We want the band gap of GaN (wurtzite) at 2.000 eV, within 0.002 eV. Calculations with PBE in FLEUR tell us which strain along [0001] under uniaxial stress achieves this. The structures come from an earlier relaxation with PBEsol. We restrict the search to -1.6, -0.8, 0, +0.8 and +1.6 %, since these are the only settings at which a run is possible.

We begin at 0 %, which gives 1.949 eV.

Too low. With only one run we lack a direction, so we calculate at +0.8 % and find 1.879 eV.

A straight line through the last two runs reaches the target at about -0.58 %. The nearest available setting is -0.8 %, which gives 2.000 eV.

With this value inside the tolerance, the search is complete after three runs.

The table below lists every run described above, in the order in which we made them.

| strain (%) | band gap (eV) |
|---|---|
| 0 | 1.949 |
| 0.8 | 1.879 |
| -0.8 | 2.000 |